## Progress report: share of N replaced by C and the lattice parameter c of NbMoN2 (Pmm2)

For NbMoN2 (Pmm2), I want to know at which share of N replaced by C the lattice parameter c equals 5.079 Å to within 0.001 Å. I run the unnamed code with PBE at a series of settings to find out. My runs are restricted to 0, 6.25, 12.5 and 25 %.

My first calculation was at 0 %. The result is 5.054 Å. First run: extreme setting, value too low. Remaining settings lie on one side. Run at 12.5 % gives 5.069 Å.

Drawing a straight line through the last two results, I estimate the target at roughly 20.8 %. I ran the closest available setting, 25 %, and got 5.079 Å. This is within the tolerance, so I stopped the search after three runs.